The aim is to find, among 8 crystals of space group Cm, a crystal whose minimum direct gap is 0.263 eV within 0.040 eV. Each candidate is calculated in turn with r2SCAN in the unnamed code. Before these calculations, the structures were relaxed with r2SCAN+rVV10.

For all candidates, the mean atomic mass is known in advance, as listed below.

```
candidate    mean atomic mass (u)
Mo2Te3S                     101.1
Sc3BiTe2Se4                  91.5
PtSn2Se3S3                   85.1
BiSb3Te2Se4                 114.5
Ge2Sb4Te7Se                 114.6
Mo4Te5S3                     93.2
W4Te5S3                     122.5
BiSb5Te6Se3                 121.4
```

Earlier results are available for crystals of space group Cm. They show that the minimum direct gap mostly falls as the mean atomic mass rises, so a higher mean atomic mass points to a smaller minimum direct gap. This guides the selection. For Mo2Te3S, the first candidate, the minimum direct gap is 1.087 eV. The result is above the target. A higher mean atomic mass is chosen next: BiSb5Te6Se3, with 121.4 u, which gives 0.251 eV. The result agrees with the target of 0.263 eV within the tolerance. This crystal is the one looked for.